Which of 15 films that contain copper has an electron affinity of 5.5 eV, within 0.1 eV? I calculate the electron affinity with PBEsol in Quantum ESPRESSO, one candidate at a time. Before starting, I list the band gap of the candidates, which earlier calculations have already provided.

```
candidate,crystal structure,film,band gap (eV)
GaCu2BSe4(100),I-4,10.8 Å,0.29
Li3Mg4CuN4(101),–,"12 Å, Cu at the surface",1.17
TlCuSe2(110),I-42d,4.1 Å,0.25
AlIn2Cu3O6(100),C2/m,14.1 Å,0.18
Ga2InCuO4(11-20),P-6m2,4.5 Å,0.33
ScAlCu2O4(010),C2/m,4.5 Å,1.81
InCd2CuS4(100),I-42m,8.5 Å,0.92
YIn2Cu3O6(010),C2/m,10.1 Å,0.85
CuBS2(110),I-42d,3.5 Å,2.11
ZrCu2WO6(11-20),R-3,7.8 Å,1.00
Cu2HgI4(101),I-42m,16.2 Å,0.86
GaInCu2O4(10-10),P-3m1,5.4 Å,0.54
Cu2S(001),P4_32_12,5.2 Å,1.10
CuAgBr2(11-20),R3m,6.1 Å,1.42
ScInCu2O4(010),C2/m,4.9 Å,0.74
```

In earlier results for films that contain copper, the band gap and the electron affinity mostly move in opposite directions: a larger band gap usually means a smaller electron affinity. I let this guide the search.

I begin the search with GaCu2BSe4(100) and obtain 5.0 eV. The result is below the target. I therefore choose AlIn2Cu3O6(100), with a smaller band gap of 0.18 eV, and get 5.5 eV. This is the crystal I was looking for, so the search ends after two runs.